Solution: choosing the pressure that gives Al2Ga2Se3S (P3m1) its wanted change in volume per atom

Question: which pressure gives Al2Ga2Se3S (P3m1) a change in volume per atom of -3.29 %, within 0.30 %? It is answered by runs with r2SCAN+D3(BJ) in VASP 6.6.1. Results can be obtained for 1, 2, 3 and 4 GPa, and for no other settings.

To begin, 2 GPa is tried, giving -5.38 %. One run cannot tell which way raises the value, so the next is at 4 GPa. It gives -8.92 %. A straight line through the last two runs reaches the target at about 0.8 GPa. The nearest available setting is 1 GPa, which gives -3.10 %. This is within the tolerance, so the search ends here.

All runs described above are listed below in the order in which they were made.

```json
[
  {"pressure (GPa)": 2, "change in volume (%)": -5.38},
  {"pressure (GPa)": 4, "change in volume (%)": -8.92},
  {"pressure (GPa)": 1, "change in volume (%)": -3.10}
]
```